### Searching films with (100) faces for a target ionisation energy

This search looks for an ionisation energy of 7.68 eV, within 0.10 eV, among 12 films with (100) faces, calculating one candidate at a time with HSEsol in the unnamed code. Structures come from a prior relaxation with PBEsol.

From earlier calculations, the candidates have the following band gaps:

\begin{tabular}{lrrr}
\hline
candidate & crystal structure & film & band gap (eV) \\
\hline
MgFeF4(100) & Cmmm & 6.7 Å & 3.59 \\
Al2GaInN4(100) & I-4 & 9.1 Å & 1.14 \\
Ba2SnPbO6(100) & – & 9 Å, O at the surface & 1.70 \\
Ga2InAs3(100) & Imm2 & 6.1 Å & 0.79 \\
Ba6Sn3Pb3S4O14(100) & – & 9 Å, S at the surface & 1.00 \\
K5Ba2Sb3(100) & I4/mmm & 11.6 Å & 0.65 \\
ZnO(100) & – & 11 Å, Zn at the surface & 2.58 \\
YSc2In2N5(100) & C2/m & 18.7 Å & 0.25 \\
MgZn3O4(100) & – & 11 Å, Mg at the surface & 2.97 \\
HfTiO4(100) & – & 12 Å, O at the surface & 5.20 \\
Zn5TeSe4(100) & I-4m2 & 8.1 Å & 2.54 \\
HgSO4(100) & Pmn2\_1 & 16.4 Å & 3.10 \\
\hline
\end{tabular}

Among films with (100) faces, earlier results link a larger band gap to a higher ionisation energy in most cases. The search uses this.

1. The first run, on YSc2In2N5(100), yields 5.24 eV.
2. Below the target. Next is ZnO(100), whose band gap is larger at 2.58 eV, giving 6.74 eV.
3. Linear estimate: a band gap of about 4.04 eV. Nearest remaining candidate: MgFeF4(100), at 3.59 eV, giving 7.10 eV.
4. This is too low, so the next candidate has a larger band gap: HfTiO4(100), at 5.20 eV. It gives 8.35 eV.

After four runs, the search stops without a result. The results and the search rule place the wanted band gap between 3.59 eV and 5.20 eV. None of the untried candidates lies in this interval. The nearest value came from MgFeF4(100): 7.10 eV.